Looking among crystals of space group R-3m for one with the wanted density of states near the Fermi level

We want to find, among 12 crystals of space group R-3m, one with a density of states near the Fermi level of 0.789 states/eV per atom, give or take 0.050 states/eV per atom. I calculate the density of states near the Fermi level with OFR2 in VASP 6.6.1 for one candidate after the other. These values were computed on structures that had already been relaxed with r2SCAN. The table below gives the known mean atomic mass of each candidate.

```
candidate  mean atomic mass (u)
Zr2Ti2C3N                 41.03
Nb2Co3Mo                  76.43
Nb2V3Mo                   72.43
MoB2                      39.19
CuPd                      84.98
Nb2Fe3Mo                  74.88
NbB2                      38.18
TaB2                      67.52
AuPd                     151.69
PdPt                     150.75
CaCu4As2                  63.44
InAgSe2                   95.16
```

What helps here is that, for crystals of space group R-3m, earlier results show a higher mean atomic mass mostly going with a higher density of states near the Fermi level. I picked candidates on that basis.

First came PdPt. Its density of states near the Fermi level came out at 1.926 states/eV per atom. That is too high, so the next candidate has a lower mean atomic mass: Nb2Fe3Mo, with 74.88 u. It gave 1.317 states/eV per atom. The value is too high, so the next choice was NbB2, whose mean atomic mass is lower at 38.18 u. It came out at 0.123 states/eV per atom. Drawing a straight line through the last two results, the target should lie near a mean atomic mass of 58.65 u. The closest remaining candidate is CaCu4As2 (63.44 u), which gave 0.205 states/eV per atom. Too low, so the search moved to a higher mean atomic mass. The next candidate, Nb2V3Mo with 72.43 u, gave 0.793 states/eV per atom. Since that is close enough to 0.789 states/eV per atom, this crystal is the one the search was meant to find, and the search ends after five runs.